The aim is to find the biaxial strain in the (0001) plane at which the density of AlP (wurtzite) equals 2.44 g/cm³, within a tolerance of 0.01 g/cm³. The calculations use LDA in VASP 6.6.1. The set of settings at which calculations were possible is limited to -2.25, -1.5, -0.75 and 0 %.

A first run is made at 0 %, giving 2.39 g/cm³. The search has so far produced a value that is too low. As stretching a crystal usually lowers its density, the next run is made at −0.75 %, which returns 2.41 g/cm³. The last step moved the value in the right direction but not far enough, so the next calculation goes further, to −1.5 %. It gives 2.44 g/cm³. With this result inside the tolerance, the search is complete after three runs.